We want to find the pressure at which LiGeBO4 (I-4) has a basal-plane lattice thermal conductivity at 300 K of 21.26 W/(m K), with a tolerance of 0.20 W/(m K). To do this, we run PBEsol calculations in VASP at several settings. The calculations can only be run at the following settings: 0, 1.5, 3 and 6 GPa.

To start, we try 0 GPa, which gives 19.66 W/(m K). We started at the edge of the range of settings. That result was too low, which left only the settings on one side as candidates. Of these, 3 GPa came next, with a result of 22.58 W/(m K). The last two runs define a straight line, and it meets the target at about 1.6 GPa. Since 1.5 GPa is the nearest setting we can use, we run there and find 21.31 W/(m K). This meets the target within the tolerance, and the search stops here. All together, three runs were made.

For reference, all of these runs are collected in the following table, in the order they were carried out.

```
pressure (GPa)  basal-plane lattice thermal conductivity at 300 K (W/(m K))
0                                                                     19.66
3                                                                     22.58
1.5                                                                   21.31
```